For Mo2Se3S (single layer), the question is which biaxial strain in its plane gives a mean nearest-neighbour distance of 2.482 Å, with a tolerance of 0.001 Å. The runs use PET-MAD-S 1.6 in UPET. Calculations are available only at -1.6, -0.8, 0, +0.8 and +1.6 %.

At 0 %, the first calculation gives 2.469 Å. So far the value is too low. It is known that stretching a crystal usually moves its atoms apart, and this points to +0.8 % as the next setting. The calculation there gives 2.475 Å. Drawing a straight line through the last two results puts the target near +1.73 %. The run is made at +1.6 %, the nearest available setting, and gives 2.482 Å. This meets the target of 2.482 Å within the tolerance, which ends the search.